# Finding the biaxial strain in the (010) plane that gives NbVAs2Cl2 (P2/m) the wanted density

For NbVAs2Cl2 (P2/m), we look for the biaxial strain in the (010) plane at which the density comes to 5.16 g/cm³, allowing 0.01 g/cm³ either way. We use PBEsol in the unnamed plane-wave code for each calculation. For this question, the runs are limited to 0, +1, +2 and +3 %. Other settings cannot be computed here.

The calculation at +3 % comes first and gives 5.09 g/cm³.

The current result is too low. We can use what we know, namely that stretching a crystal usually lowers its density, to pick +1 % as the next setting. It gives 5.24 g/cm³.

A straight line through the last two runs reaches the target at about +2.1 %. The nearest setting available is +2 %, and it gives 5.17 g/cm³.

Good, that lies within the tolerance of the target value. The search ends here.